To find an ionisation energy of 4.052 eV within 0.040 eV among 12 films with (11-20) faces that contain tellurium, we calculated the candidates one at a time with PBE in VASP. The mean nearest-neighbour distance of every candidate is already known from earlier calculations:

```
candidate,crystal structure,film,mean nearest-neighbour distance (Å)
GeSn2Te2Se(11-20),P3m1,6.5 Å,2.74
MnZnTeO(11-20),P3m1,5.9 Å,2.12
In2TeC(11-20),R3m,4.0 Å,2.32
Sn2TeSe(11-20),R-3m,4.4 Å,2.83
GaInTe2(11-20),R-3m,8.6 Å,2.90
GeSnTeS(11-20),R3m,4.2 Å,2.60
SrPbTe2(11-20),R-3m,7.1 Å,3.25
ZnCdTeSe(11-20),P3m1,6.5 Å,2.54
Sn3Te2Se(11-20),P-3m1,4.5 Å,2.88
Pb3TeSeS(11-20),P3m1,4.4 Å,2.83
Pb2TeS(11-20),R-3m,8.9 Å,2.84
Mg2ZnHgTe4(11-20),R3m,4.6 Å,2.70
```

Since earlier results for films with (11-20) faces that contain tellurium show a larger mean nearest-neighbour distance mostly going with a lower ionisation energy, the search follows that pattern when choosing candidates.

1. A first calculation for Pb3TeSeS(11-20) gives an ionisation energy of 4.832 eV.
2. Since that is too high, we pick GaInTe2(11-20), whose mean nearest-neighbour distance is larger at 2.90 Å. Its result is 4.986 eV.
3. Against the rule of thumb, GaInTe2(11-20) moved the result away from the target. The mean nearest-neighbour distance clearly isn't the whole story, so the search goes on. Since that is too high, we pick SrPbTe2(11-20), whose mean nearest-neighbour distance is larger at 3.25 Å. Its result is 4.077 eV.

That fits, so the search stops with this crystal.